The search covers 13 crystals of four elements. The target is an effective electron mass of 0.225 mₑ with a tolerance of 0.010 mₑ, and each candidate is calculated singly with TPSS in VASP 6.6.1. The band gap of every candidate is known from earlier calculations. The following table collects these values.

| candidate | structure | band gap (eV) |
|---|---|---|
| YSc2GaN4 | R-3m | 0.5 |
| HfSi4GeN8 | R3m | 1.6 |
| K2Mg2SbP | P4mm | 1.3 |
| Al2Ga3InAs6 | P3m1 | 0.3 |
| HfTiSn2O6 | Fm-3m | 1.8 |
| Sc2GaInO6 | R3 | 3.3 |
| LaLuAl2O6 | P4/mmm | 3.2 |
| MgPb2TeO6 | Fm-3m | 2.6 |
| Sr2MgTeO6 | Fm-3m | 2.5 |
| BaSrZr2O6 | P4/mmm | 3.4 |
| Ba3Ti2SnO9 | Amm2 | 2.3 |
| Sr2HfSnO6 | I4/m | 4.1 |
| MgCd2Se2S | P3m1 | 0.4 |

For crystals of four elements, those with a larger band gap have mostly shown a larger effective electron mass in earlier results. The choice of the next candidate follows this pattern. The first candidate is HfTiSn2O6. Its effective electron mass comes out as 0.238 mₑ. Too high a value calls for a smaller band gap. The candidate HfSi4GeN8, with 1.6 eV, is calculated next and gives 0.327 mₑ. The result for HfSi4GeN8 moved away from the target, against the rule of thumb. The band gap is therefore not all that counts. The search goes on. Since the result is too high, a candidate with a smaller band gap is chosen. K2Mg2SbP has a band gap of 1.3 eV and gives 0.219 mₑ. This crystal is therefore the one sought, and the search ends.